Tuning the transverse speed of sound of In2AsP (P3m1) by share of As replaced by Sb

We seek the share of As replaced by Sb for which the transverse speed of sound of In2AsP (P3m1) equals 2.32 km/s within 0.01 km/s. The calculations are done with PBE using the unnamed code. Runs were possible only at the settings 0, 33.3, 66.7 and 100 %.

The first run, at 100 %, gives 2.07 km/s.

Since the first setting lies at one end of the range, a result that is too low leaves only one side open. The search moves to 66.7 %. This run gives 2.17 km/s.

The result moved toward the target but fell short. We continue to 0 %. This gives 2.33 km/s.

The tolerance is met, and the search stops after three runs.